For CsPbBr3 (cubic perovskite), we search for the share of Br replaced by Cl that gives a lattice parameter a of 5.6559 Å, within 0.0100 Å. Each run uses PBEsol in VASP. We can run the calculations only at 0, 16.7, 83.3 and 100 %.

We begin with 0 %, which gives 5.8708 Å. Our first run sits at an extreme setting, and its value comes out too high. Only settings on one side remain, so we try 83.3 % next, which gives 5.6589 Å. This lies within the tolerance, so the search stops here after two runs.